Tuning the bulk modulus of AlB2 (P6/mmm) by share of Al replaced by Ta

Goal: the share of Al replaced by Ta at which the bulk modulus of AlB2 (P6/mmm) reaches 268 GPa, within 7 GPa. Calculations use PBEsol in Quantum ESPRESSO. Calculations can be done for 0, 33.3, 66.7 and 100 % and for no other settings.

At 100 %, the first calculation gives 320 GPa. Run one was at an extreme setting. The value was above the target. Only one direction is left to search. 33.3 % was tried next. Result: 229 GPa. The last two points on a straight line give about 62 % for the target. The run goes to 66.7 %, the nearest option, and gives 270 GPa. This lies within the tolerance. The search ends.